**Finding the biaxial strain in the (0001) plane that gives WS2 (P6_3/mmc) a chosen density**

This search looks for the biaxial strain in the (0001) plane at which the density of WS2 (P6_3/mmc) equals 7.41 g/cm³, to within 0.04 g/cm³. All runs are done with PBE+D3(BJ) in GPAW 26.7.0. A run can be set up at 0, +1.5, +3 and +4.5 %, but not at any other setting.

The search starts at +3 %. The result is 7.51 g/cm³. So far the result is too high. It is known that stretching a crystal usually lowers its density. This points to +4.5 % as the next setting, which gives 7.33 g/cm³. Among the available settings, none hits the target. The results for +3 % and +4.5 % bracket 7.41 g/cm³, and these two settings are neighbours. The better of them is +4.5 %, with 7.33 g/cm³. By linear interpolation, the target would be reached at roughly +3.8 %.